Mean nearest-neighbour distance of CdHgS2 (P3m1) as a function of biaxial strain in the (10-10) plane

Sought here is the biaxial strain in the (10-10) plane at which CdHgS2 (P3m1) attains a mean nearest-neighbour distance of 2.47 Å, within 0.01 Å, as calculated with Stillinger-Weber in LAMMPS 22 Jul 2025. For this search, the permitted settings are -3.6, -2.4, -1.2 and 0 % and no others.

The search begins at 0 %, which gives 2.53 Å.

It is known that stretching a crystal usually moves its atoms apart. As the current value is too high, the next setting is −2.4 %, and it gives 2.49 Å.

A straight line through the last two runs reaches the target at about −3.6 %. The nearest available setting is −3.6 %, which gives 2.47 Å.

The target of 2.47 Å is met within the tolerance, and no further runs are needed.